## Finding the biaxial strain in the (0001) plane that gives Si3Ge3N8 (P-6) a chosen minimum direct gap

For Si3Ge3N8 (P-6), we look for the biaxial strain in the (0001) plane that gives a minimum direct gap of 2.63 eV (within 0.02 eV). Calculations with PBEsol in GPAW 26.7.0 will tell us. Before these calculations, each structure was relaxed with PBE. Keep in mind that we cannot pick any setting we like. Runs exist for 0, +0.5, +1 and +1.5 % and nothing else.

First try: +0.5 %. This gives 2.88 eV. The value is above the target. With a single point we cannot yet see the direction. We try +1 %. The result is 2.76 eV. From a straight line through the last two results, we expect the target near +1.54 %. The nearest setting on offer is +1.5 %. There we get 2.63 eV. This is close enough to the target of 2.63 eV. We stop here.

For reference, the next table repeats each run from the text above, in the sequence in which the runs were carried out.

```
strain (%)	minimum direct gap (eV)
0.5	2.88
1	2.76
1.5	2.63
```